One at a time, candidates from 12 crystals that contain phosphorus are calculated with GFN1-xTB in tblite, until one shows an estimated Vickers hardness of 5.5 GPa within 0.1 GPa.

For each candidate, the bulk modulus is already known from earlier calculations:

```
candidate            bulk modulus (GPa)
BP (wurtzite)                    162.75
GaAlP2 (Pmn2_1)                   68.92
Al2Ga4As3P3 (Pm)                  61.92
Ga3InAs2P2 (Pm)                   66.32
Ga4SbAs2P (I-42m)                 59.64
Al4GaInAs2P4 (C2)                 68.40
Al4GaInAs4P2 (Pmm2)               64.97
InP (R-3m)                        50.45
Al4Ga2SbAs4P (C222)               65.19
In6SbAs3P2 (Cm)                   56.05
Al5Ga3As7P (Cm)                   63.67
Al5GaAsP5 (Pmm2)                  69.22
```

The choice is guided by a trend seen in earlier results for crystals that contain phosphorus: those with a higher bulk modulus mostly show a higher estimated Vickers hardness.

First, Al4GaInAs2P4 is calculated. Its estimated Vickers hardness is 4.4 GPa. Too low, so Al5GaAsP5 is tried next, with a higher bulk modulus of 69.22 GPa. Its result is 5.4 GPa. That matches the target of 5.5 GPa, and the search stops with this crystal.